This part of the report searches for the share of Sn replaced by Ge that gives Si5Sn3 (Pm) a formation energy of 0.060 eV/atom, within 0.005 eV/atom, based on calculations with MACE-MPA-0 in MACE. Only the settings 0, 33.3, 66.7 and 100 % were available for the runs.

Starting at 100 %, the calculation returns 0.013 eV/atom. A value below the target was obtained in the first run, which used a setting at one end of the range. The search is therefore continued on the one remaining side, with 66.7 %. The result is 0.060 eV/atom. Since this result lies within the tolerance, the search was complete after two runs.